Matching a given volume per atom among crystals that contain magnesium

Which of 13 crystals that contain magnesium has a volume per atom of 28.247 Å³, within 0.700 Å³? To answer this, the volume per atom is computed for each candidate in turn, with PBEsol in VASP 6.6.1.

The following table gives the known mean atomic mass of every candidate.

| candidate | structure | mean atomic mass (u) |
|---|---|---|
| Mg3Cd5SeS7 | P3m1 | 59 |
| MgZnSn2Sb4 | I-4 | 102 |
| Mg2Zn2Te3S | Pm | 74 |
| Mg2SeS | R-3m | 40 |
| MgZnAg2H6 | Fm-3m | 31 |
| YMg2B6 | Cmmm | 22 |
| MgAl | Pmma | 26 |
| Mg2ZnCdO4 | P-4m2 | 36 |
| MgTi | CsCl type | 36 |
| Mg8TeSeS6 | Cm | 37 |
| Mg3Zn2S5 | C2/m | 36 |
| Mg3SbN | Pm-3m | 42 |
| K2Mg2SbAs | Imma | 54 |

Previous results for crystals that contain magnesium show mean atomic mass and volume per atom rising together in most cases, those with a higher mean atomic mass having a larger volume per atom. This was used to direct the search. The first candidate is Mg3Cd5SeS7, with a calculated volume per atom of 24.371 Å³. Since the result is too low, Mg2Zn2Te3S is chosen next for its higher mean atomic mass of 74 u. Its calculated value is 27.937 Å³. This crystal is therefore the one sought.